Task: among 12 crystals that contain zinc, find one with a formation energy of -0.43 eV/atom, within 0.05 eV/atom. Method: LDA. Program: SIESTA 5.4.2. One candidate per run.

Known values of mean nearest-neighbour distance from earlier calculations are given in the table for each candidate.

| candidate | structure | mean nearest-neighbour distance (Å) |
|---|---|---|
| Zn6Te5S | P31m | 2.490 |
| LiZn | P4/mmm | 2.551 |
| ZnCdHg2Te2S2 | P3m1 | 2.510 |
| Zn2PBr | P3m1 | 2.341 |
| K2ZnCdAs2 | P-6m2 | 2.831 |
| ZnGaAu | half-Heusler | 2.590 |
| Zn2GeSnO6 | C2/m | 1.908 |
| MnZnCdSe3 | Imm2 | 2.493 |
| ZnHgS2 | P-6m2 | 2.437 |
| TiZnBr6 | R-3 | 2.498 |
| Zn3Te2Se | Imm2 | 2.506 |
| ZnGeSe | P3m1 | 2.623 |

Among crystals that contain zinc, a larger mean nearest-neighbour distance mostly goes with a higher formation energy, according to earlier results. We use this to choose the next candidate.

The first candidate, MnZnCdSe3, gives -0.35 eV/atom. The result is too high. Next is a crystal with a smaller mean nearest-neighbour distance: ZnHgS2, with 2.437 Å. It gives -0.42 eV/atom. It matches -0.43 eV/atom within the tolerance. The search ends with this crystal.